Picking one of the crystals that contain gallium by its transverse speed of sound

In this example we search among 8 crystals that contain gallium. The goal is a transverse speed of sound of 2.006 km/s, within 0.090 km/s. We run PET-MAD-S 1.6 calculations in UPET, one candidate after another. Before we start, let us look at what is known. Earlier calculations provide the mean nearest-neighbour distance of each candidate. The table lists them.

\begin{tabular}{lr}
\hline
candidate & mean nearest-neighbour distance (Å) \\
\hline
Ga6SbPS4 (C2/m) & 2.53 \\
Al2GaInSb4 (Amm2) & 2.69 \\
AlGaSbAs (Cm) & 2.52 \\
Al2GaP2N (P3m1) & 2.15 \\
GaIn4As2N3 (R3m) & 2.23 \\
Al2GaSbP2 (P3m1) & 2.41 \\
GaB2P3 (Imm2) & 2.03 \\
Al5GaSb2As4 (Pmm2) & 2.50 \\
\hline
\end{tabular}

For crystals that contain gallium, a larger mean nearest-neighbour distance mostly goes with a lower transverse speed of sound. Earlier results show this. It helps us pick the next candidate.

Our first choice is Ga6SbPS4. For it we obtain 1.726 km/s.

The result is below what we want. We turn to Al5GaSb2As4, which has a smaller mean nearest-neighbour distance of 2.50 Å. Its calculation gives 2.910 km/s.

The result is above what we want. We turn to AlGaSbAs, which has a larger mean nearest-neighbour distance of 2.52 Å. Its calculation gives 2.698 km/s.

This search ends without finding the wanted crystal. The results so far narrow the mean nearest-neighbour distance down to a range. The search rule narrows it in the same way. That range runs from 2.52 Å to 2.53 Å. No untried candidate has a mean nearest-neighbour distance inside it. The closest we came was Ga6SbPS4, at 1.726 km/s.